## Solution: choosing among films that contain hafnium by work function

Here the candidates are 9 films that contain hafnium, and the target is a work function of 3.48 eV within 0.04 eV. We compute it with r2SCAN in VASP for one crystal at a time. Before starting, it helps to collect what earlier calculations tell us about the mean nearest-neighbour distance of each candidate:

| candidate | crystal structure | film | mean nearest-neighbour distance (Å) |
|---|---|---|---|
| Hf2Ni3Si4(110) | Cmce | 7.2 Å | 2.358 |
| Hf4CN(010) | Cmmm | 11.3 Å | 2.221 |
| HfNi2Si(001) | Pmma | 12.1 Å | 2.405 |
| Hf2CN(11-20) | R-3m | 8.1 Å | 2.175 |
| Hf3Ti2C5(010) | Immm | 9.0 Å | 2.203 |
| HfNi2Si2(100) | I4/mmm | 7.4 Å | 2.336 |
| HfTiC(010) | Cmmm | 15.3 Å | 2.170 |
| HfTi3(0001) | P6_3/mmc | 4.7 Å | 2.684 |
| HfTaC2(11-20) | R-3m | 8.0 Å | 2.166 |

In earlier work on films that contain hafnium, crystals with a larger mean nearest-neighbour distance mostly had a larger work function. We rely on this trend, within films that contain hafnium, to pick the next candidate. For HfTi3(0001), the first crystal we calculate, the work function is 4.03 eV. The value exceeds the target. Next is HfNi2Si(001), with a smaller mean nearest-neighbour distance, namely 2.405 Å. The calculation gives 4.02 eV. That is too high, so the next candidate has a smaller mean nearest-neighbour distance: Hf4CN(010), with 2.221 Å. It gives 3.50 eV. That makes it the crystal we set out to find.